This search goes through 12 films that contain silicon to find one with a work function of 5.1 eV, within 0.1 eV. Candidates are calculated one by one with PBEsol, using GPAW 26.7.0. The following table gives the mean nearest-neighbour distance of the candidates, taken from earlier calculations.

```
candidate      crystal structure    film  mean nearest-neighbour distance (Å)
TiSi(001)                   Pnma   5.0 Å                                 2.46
Ti2Si3Ge(100)                 C2   6.3 Å                                 2.54
NbIrSi(100)                 Pnma   9.6 Å                                 2.47
CoNiSi4(001)                C2/m  12.9 Å                                 2.29
TiNbSi4(110)                F222   6.2 Å                                 2.45
SrSi2(11-20)                R-3m   7.8 Å                                 2.56
Ta3SiGe5(001)                 C2   6.7 Å                                 2.65
Si4GeC(010)                 Imm2   5.5 Å                                 2.12
FeSiGe(010)                 Ima2  11.4 Å                                 2.37
SiGeSn2(010)                  Cm   5.5 Å                                 2.71
Hf2Si3Ge(100)                 C2   6.6 Å                                 2.64
NbSiAs(100)               P4/nmm  10.4 Å                                 2.57
```

For films that contain silicon, earlier results give a useful rule: when the mean nearest-neighbour distance is larger, the work function is mostly smaller. The choice below follows this rule.

Starting with TiSi(001), we obtain 4.4 eV. Too low. Following the rule of thumb, we pick FeSiGe(010), with a smaller mean nearest-neighbour distance of 2.37 Å. The result is 4.9 eV. Linear estimate from the last two results: mean nearest-neighbour distance about 2.33 Å. The nearest remaining candidate, CoNiSi4(001) at 2.29 Å, gives 5.1 eV. This result is within the tolerance, so this is the crystal being sought.